Calculations with PBE+D3(BJ), run in CP2K, are used to locate the biaxial strain in the (111) plane at which the in-plane stress of Cd4Te3Se (P-43m) comes to 1.9 GPa, with a tolerance of 0.2 GPa. Calculations are available at -3, -1.5, +1.5 and +3 % and at no other settings.

Starting at +1.5 % gives a value of 1.0 GPa. So far the result is too low. It is known that more stretching needs more tensile stress, and this points the search toward +3 %. The value there is 1.9 GPa. Since this falls within the tolerance, the search is complete.